The task is to pick out, among 12 crystals that contain tin, one with a formation energy of -0.1965 eV/atom, within 0.0400 eV/atom. Each candidate is calculated in turn with PBE+D3(BJ) in the unnamed code.

Earlier calculations already provide the volume per atom of each candidate, listed in the table below.

| candidate | structure | volume per atom (Å³) |
|---|---|---|
| Mo3SnS8 | Imm2 | 18.57 |
| GeSnSe4 | P-3m1 | 23.76 |
| Sn4Se3S5 | P3m1 | 22.41 |
| Sn2SeS3 | P-3m1 | 23.35 |
| ZnSn3O4 | Fmm2 | 17.10 |
| PtSnSe4 | C2/m | 22.91 |
| Sn3SeS5 | P3m1 | 23.05 |
| Sn2TeSe2S | P3m1 | 25.86 |
| CdSnO2 | P4/nmm | 16.20 |
| SnSb2O4 | R-3m | 15.94 |
| SnPbAs2 | R3m | 33.73 |
| CdSnO2 | P2_1/m | 17.12 |

For crystals that contain tin, previous calculations show that those with a larger volume per atom usually also have a higher formation energy, and the search makes use of this trend. First in line is CdSnO2 (P4/nmm), with a calculated formation energy of -1.0405 eV/atom. Being too low, the result points towards a larger volume per atom, so Sn2TeSe2S is tried next. Its volume per atom is 25.86 Å³, and it yields -0.1754 eV/atom. That is within the tolerance, so this crystal is the one the search was looking for, found after two runs.